At which strain along [100] under uniaxial stress does the volume per atom of Nb3Al2Mo3 (Pmm2) reach 16.27 Å³, within 0.01 Å³? We answer this with calculations using r2SCAN in VASP. Runs are available at -0.8, 0, +0.8 and +1.6 % and at no other settings.

A first calculation at 0 % yields 16.20 Å³. A value that is too low can be corrected with some basic physics: stretching a crystal usually gives it more volume. So we move to +1.6 %. This gives 16.34 Å³. A linear estimate from the last two runs points to about +0.80 %. The nearest setting available is +0.8 %, and there the result is 16.27 Å³. This is within the tolerance of the target, so the search ends here after three runs.